### Tuning the mean nearest-neighbour distance of Li2O (antifluorite) through the shear strain between [001] and [110]

To find the shear strain between [001] and [110] at which Li2O (antifluorite) has a mean nearest-neighbour distance of 1.983 Å, within 0.001 Å, a series of PET-OMat-S calculations was run in UPET. Runs can be performed at 0, +0.75, +1.5 and +2.25 %, and at no settings in between.

Starting from 0 %, the first result is 2.003 Å. The opening run sat at one end of the available settings, and the value it produced was too high. The remaining candidates all lie on one side, so +1.5 % comes next. Its result is 1.990 Å. According to a straight line through the previous two runs, the target lies at about +2.31 %. At +2.25 %, the setting closest to this, the calculation gives 1.983 Å. The value is close enough to the target, and the search ends after three runs.